This protocol describes a search for the thickness of a film with (110) faces at which the surface energy of In2AsP (I-42d) equals 0.410 J/m² within 0.006 J/m². All runs use PBE in GPAW. Each run must use one of the settings 4.3, 8.6, 12.9 and 17.2 Å. Other settings are not available.

Run 1 is made at 17.2 Å. Result: 0.530 J/m². The first run used a setting at one end of the available range, and its result came out too high. Only settings on one side are left to try, so the next run uses 12.9 Å. It gives 0.524 J/m². Since the last step moved toward the target but fell short, we continue in the same direction to 8.6 Å, which yields 0.512 J/m². The last change helped but did not go far enough. Going on to 4.3 Å gives 0.414 J/m². The target is reached within the tolerance after four runs, and the search is complete.